We look for the strain along [111] under uniaxial stress at which AlFeNiRu (F-43m) has a transverse strain of 0.22 %, within 0.04 %. The runs use MACE-MPA-0 in MACE. We can only run the calculations at -1.6, -0.8, +0.8 and +1.6 %.

A first calculation at -1.6 % returns 0.41 %.

Because a crystal that is stretched in one direction usually shrinks across it, a result that is too high calls for a move toward -0.8 %. That run gives 0.20 %.

That matches 0.22 % within the tolerance, and the search is done.